This page records a search among 11 crystals of space group P321 that contain fluorine for a lattice parameter a of 9.498 Å, within 0.030 Å. Each candidate is calculated in turn with PBE+U in VASP.

The mean atomic mass is already known for each candidate and is listed below.

| candidate | mean atomic mass (u) |
|---|---|
| LiScNiF6 | 25.0 |
| YCoAgF6 | 41.1 |
| NaGaFeF6 | 29.2 |
| NaMnPbF6 | 44.3 |
| LiMnZnF6 | 26.8 |
| NaAlCoF6 | 24.8 |
| NaVFeF6 | 27.1 |
| VNiAgF6 | 36.8 |
| NaCdCoF6 | 34.3 |
| MgFeAgF6 | 33.6 |
| MnCoAgF6 | 37.3 |

The candidates were chosen with the help of a trend seen in earlier results for crystals of space group P321 that contain fluorine: where the mean atomic mass is higher, the lattice parameter a is mostly larger as well.

1. The first candidate is LiMnZnF6, for which 8.818 Å is obtained.
2. The value lies below the target, and a candidate with a higher mean atomic mass is taken: YCoAgF6 (41.1 u), which gives 9.680 Å.
3. Fitting a straight line to the last two results gives a mean atomic mass of about 38.1 u. So MnCoAgF6 is next, at 37.3 u. Its result is 9.319 Å.

Search outcome: no match. According to the guiding rule and the values computed so far, the wanted crystal should have a mean atomic mass in the range 37.3 u to 41.1 u. No candidate left untested falls within this range. The closest value, 9.319 Å, was given by MnCoAgF6.